Finding the thickness of a film with (110) faces that gives Ru (fcc) a target mean nearest-neighbour distance

Target: a mean nearest-neighbour distance of 2.6903 Å for Ru (fcc), to within 0.0030 Å, by varying the thickness of a film with (110) faces. Calculations were done with EAM in LAMMPS. We can carry out calculations at 4, 8, 12 and 16 Å, and at no other settings.

A first calculation at 4 Å yields 2.6060 Å. Starting from an extreme setting gave a value below the target. That leaves only the settings on one side, and 12 Å comes next, at 2.6891 Å. Close enough to 2.6903 Å, so the search is complete.